# Finding the strain along [001] under uniaxial stress that gives HfTiSi2Ge2 (C2) the density we want

We want the strain along [001] under uniaxial stress at which the density of HfTiSi2Ge2 (C2) reaches 7.520 g/cm³, within 0.007 g/cm³, and we find it with r2SCAN calculations in VASP. We can only run calculations at -1.6, -0.8, 0, +0.8 and +1.6 %, so those are the settings we have to work with.

We start at 0 % and get 7.451 g/cm³. Right now we are too low. Here the physics helps: stretching a crystal usually lowers its density. That points us to -1.6 %, which gives 7.522 g/cm³. We now hit 7.520 g/cm³ within the tolerance, which finishes the search after two runs.